Searching among crystals of four elements for a crystal with a prescribed effective hole mass

Which of 11 crystals of four elements has an effective hole mass of 1.912 mₑ, to within 0.060 mₑ? To answer this, the effective hole mass is calculated candidate by candidate with LDA, using SIESTA 5.4.2. As a preliminary step, the crystal structures had been relaxed with PBEsol, and these structures were then used unchanged. Values of the minimum direct gap from earlier calculations are available for all candidates and are listed below.

| candidate | structure | minimum direct gap (eV) |
|---|---|---|
| Sn4TeSe4S3 | P3m1 | 0.599 |
| YSc4InN6 | Pm | 0.409 |
| TaNbAl2O8 | Pnc2 | 2.908 |
| ZnCd2HgS4 | Cm | 0.384 |
| MgZn3Te2Se2 | P3m1 | 0.758 |
| HfSnPb2O6 | P4/m | 2.269 |
| Ti2GeSnO8 | Cmm2 | 1.397 |
| Zr2GeSnO8 | Cmm2 | 2.291 |
| Mg2SiSnO6 | R3 | 3.567 |
| TiMn2SnO6 | R3 | 0.674 |
| KLiNb2O6 | R32 | 1.818 |

Among crystals of four elements, a larger minimum direct gap has in earlier results mostly gone together with a larger effective hole mass. The search uses this to decide which candidate to try.

We begin with ZnCd2HgS4, and the calculation gives 0.545 mₑ. To raise the value toward the target, a crystal with a larger minimum direct gap is chosen next: Zr2GeSnO8, at 2.291 eV, which gives 1.907 mₑ. That agrees with the target of 1.912 mₑ closely enough, so this is the crystal in question, and the search stops.